Hunting through crystals that contain magnesium for a target basal-plane Drude plasma energy

Which of 10 crystals that contain magnesium has a basal-plane Drude plasma energy of 5.990 eV, within 0.090 eV? I calculated the basal-plane Drude plasma energy with PBE in VASP, one candidate at a time.

Before choosing, it helps to look at the volume per atom of the candidates, which earlier calculations have already supplied. The table below gathers them.

```
candidate,structure,volume per atom (Å³)
Li2Mg,I4/mmm,20.0
Li2MgAg3,P-3m1,17.0
Li5Mg,P-62m,20.2
LiMg,P4/mmm,20.2
MgCd2Ag3,P-3m1,19.1
MgB2,P6/mmm,9.6
MgAg,CsCl type,18.5
Mg2CdAg3,P-3m1,18.8
LiMg5,P-62m,22.2
LiMg2Ag3,P-3m1,17.8
```

Earlier results offer a useful hint for crystals that contain magnesium. Those with a larger volume per atom mostly have a lower basal-plane Drude plasma energy, so I chose with that in mind. The first candidate is LiMg2Ag3, and its basal-plane Drude plasma energy comes out as 7.901 eV. The result is above the target, so I picked LiMg5, whose volume per atom is larger at 22.2 Å³. It gives 5.982 eV. At 5.982 eV, LiMg5 hits the target. I needed two runs to get there.